**Target volume per atom: a search among crystals of space group I-4m2**

This workflow searches 13 crystals of space group I-4m2 for a volume per atom of 11.199 Å³, accepting results within 0.800 Å³. Each candidate is calculated in turn with PBEsol in Quantum ESPRESSO.

For all candidates, the mean atomic mass is available in advance:

| candidate | mean atomic mass (u) |
|---|---|
| Si9Sn | 37.1 |
| AlGa4As4P | 63.7 |
| Sc3Si2N3O4 | 24.8 |
| Hf2SiGeO8 | 48.8 |
| InSb | 118.3 |
| PbSb | 164.5 |
| Sc2InN3 | 41.1 |
| Al2GaP3 | 36.1 |
| LiCr4SbO8 | 33.2 |
| Y2GeS4 | 54.1 |
| InAg2IN2 | 80.9 |
| CaGaCuP2 | 47.1 |
| MgCd2Te3 | 105.3 |

The search draws on a trend seen in earlier results for crystals of space group I-4m2, where a higher mean atomic mass mostly comes with a larger volume per atom.

We begin with Y2GeS4, which gives 22.775 Å³. Since the value is too high, Sc3Si2N3O4 is tried next because of its lower mean atomic mass of 24.8 u. Its result is 9.394 Å³. Linear estimate for the mean atomic mass at the target: about 28.8 u. Nearest remaining candidate: LiCr4SbO8, at 33.2 u, giving 10.829 Å³. With this result inside the tolerance, the crystal sought has been found.